Adjusting strain along [0001] under uniaxial stress to reach a set volume per atom for AlInO3 (R3m)

This report covers a search for the strain along [0001] under uniaxial stress that gives AlInO3 (R3m) a volume per atom of 11.253 Å³ within 0.006 Å³, based on PBE calculations in Quantum ESPRESSO. Runs can only be made at the following settings: -0.8, 0, +0.8 and +1.6 %.

Starting at 0 %, the result is 11.211 Å³. Status: the value is too low. It is known that stretching a crystal usually gives it more volume. Setting +0.8 % lies on the side this indicates, and its result is 11.251 Å³. This is within tolerance of the target, and the search ends.